## The effective hole mass across crystals that contain selenium: looking for a given value

This section searches 9 crystals that contain selenium for one with an effective hole mass of 0.391 mₑ. A deviation of 0.020 mₑ is allowed. Each candidate is calculated separately with LDA in Elk 10.4.9. The atomic positions and cells were relaxed with PBEsol beforehand.

Earlier calculations give the minimum direct gap for every candidate. We collect them in the following table.

```
candidate	structure	minimum direct gap (eV)
Ca3SeS2	P-6m2	2.4
Mg3SeS2	P-6m2	2.0
Y2Se3	P-3m1	1.5
LiSbSe2	R-3m	0.5
Ba3SeS2	P-6m2	2.1
Mg2SeS	P4/mmm	2.1
ZnCd5Se4S2	P3m1	0.4
CdSe	wurtzite	0.4
Cd3PbSeS3	P3m1	0.9
```

The choice of candidate follows earlier results. For crystals that contain selenium, the minimum direct gap and the effective hole mass mostly rise together.

The search begins with ZnCd5Se4S2. Its effective hole mass is 0.188 mₑ. Since the value is too low, the search moves to a larger minimum direct gap. The next candidate is Cd3PbSeS3, with 0.9 eV. It gives 0.395 mₑ. This crystal meets the target. No further candidates need to be checked.